Which of these 12 films with (010) faces reaches an ionisation energy of 5.182 eV, to within 0.070 eV? Candidates were calculated one by one, PBEsol+D3(BJ) in GPAW. Before these calculations, all crystal structures were relaxed with PBE. The band gap of each candidate is known from earlier calculations:

```
candidate        crystal structure    film  band gap (eV)
AlIn2As2P(010)                  Cm   4.2 Å            1.8
GaInN2(010)                 Pmc2_1  17.7 Å            0.4
Cd2HgTe2Se(010)               Imm2   9.2 Å            0.9
Li2AlGaO4(010)                C2/m   7.2 Å            2.5
BiSeCl(010)                   Pnma   4.2 Å            2.3
Al2CO(010)                    Ima2   7.8 Å            0.5
SnSiO4(010)                   Cmmm   6.5 Å            1.5
Al5GaAs4P2(010)                 Cm  18.0 Å            0.9
BaSeS(010)                      Cc   9.8 Å            1.2
Al2InAs3(010)                 Imm2  18.7 Å            0.8
LiBC5(010)                    Amm2  11.5 Å            0.3
LiInSe2(010)                Pna2_1  17.1 Å            1.7
```

The choice is guided by earlier results for films with (010) faces, where a larger band gap mostly came with a higher ionisation energy. I started with LiInSe2(010). Result: 6.043 eV. Too high. Moving to a smaller band gap, I ran Cd2HgTe2Se(010) (band gap 0.9 eV) and got 5.295 eV. From a straight-line estimate the target should lie at a band gap of about 0.8 eV. Next is Al2InAs3(010) (0.8 eV), giving 5.131 eV. That is close enough to 5.182 eV to be within the tolerance, so this crystal is the one sought.